## AlHO2 (Pmn2_1): biaxial strain in the (001) plane required for a target Poisson's ratio

Calculations with PBEsol in Quantum ESPRESSO serve to find the biaxial strain in the (001) plane at which the Poisson's ratio of AlHO2 (Pmn2_1) equals 0.1804 within 0.0010. No settings other than -1.5, 0, +1.5 and +3 % were accessible to the calculations.

The initial run at 0 % yields 0.1692.

The value is too low, but one run cannot show the direction. A second run at +1.5 % gives 0.1608.

By a linear estimate from the last two runs, the target lies at about −2.0 %. The nearest setting, −1.5 %, yields 0.1803.

The run at −1.5 %, with 0.1803, meets the target of 0.1804.